A search over share of Se replaced by Te for a target lattice parameter b in CdSe (wurtzite)

At which share of Se replaced by Te does CdSe (wurtzite) reach a lattice parameter b of 7.4398 Å, within 0.0200 Å? We determine this by PET-OMAD-S calculations with UPET 0.3.1. No settings other than 0, 25, 50, 75 and 100 % can be used for a run.

Run 1 is made at 50 %. Result: 7.6974 Å. Too high. To learn the direction, we make a second run at 75 %, which yields 7.8213 Å. The last step went the wrong way. We turn around and try 25 %, on the other side. It gives 7.5727 Å. Right direction, not far enough. A run at 0 % gives 7.4528 Å. That is close enough to the target, and no further run is needed.